Screening of crystals of four elements for a chosen value of the shear modulus

The aim is to find, among 13 crystals of four elements, one with a shear modulus of 29 GPa to within 2 GPa. I compute the shear modulus for one candidate at a time using SevenNet-0 in SevenNet 0.13.0.

From earlier calculations, I have the following values of volume per atom for the candidates.

| candidate | volume per atom (Å³) |
|---|---|
| Zr2TiSiO8 (I-4) | 10.6 |
| Sn4Te3SeS4 (Cm) | 28.4 |
| Cd5TeSe2S2 (I-4m2) | 29.6 |
| Cd2PbTe2Se (Imm2) | 37.5 |
| Al6Sb2AsP3 (Pm) | 23.8 |
| SiGeSn2O8 (Cmm2) | 10.7 |
| CoCuSiGe (Pmn2_1) | 13.3 |
| Mn2Fe3Ni4Pd (P4mm) | 12.0 |
| Li2HgSiTe4 (I-42m) | 31.0 |
| Ta2NbVO8 (C222) | 13.3 |
| ZrHfSn2O6 (R3m) | 15.0 |
| Y2TaNbO8 (P2) | 12.7 |
| FeNiAuPt (Pmmm) | 14.2 |

Earlier results for crystals of four elements show that those with a larger volume per atom mostly have a lower shear modulus. I use this trend to guide the choice of the next candidate.

For the first candidate, Mn2Fe3Ni4Pd, the calculation gives 56 GPa.

Too high. A crystal with a larger volume per atom comes next, namely Al6Sb2AsP3 at 23.8 Å³, which gives 28 GPa.

This crystal matches the target of 29 GPa within the tolerance, so it is the one I was looking for. The search took two runs.